Using G0W0@LDA in ABINIT, we seek the biaxial strain in the (001) plane for which the band gap of GaN (zinc blende) comes to 2.75 eV, allowing a tolerance of 0.02 eV. All structures had previously been relaxed with PBEsol, a different method from the one used for the properties. Because the runs could be performed only at 0, +1, +2 and +3 %, the search for the wanted value is restricted to these settings.

A first calculation at 0 % gives 3.05 eV. With the first run at a limit of the range and its value too high, the search could move in one direction only. It turned next to +1 %, and the result was 2.90 eV. Drawing a straight line through the last two results places the target near +2.0 %. The run at +2 %, the nearest possible setting, gives 2.76 eV. This meets the target of 2.75 eV within the tolerance, and the search stops.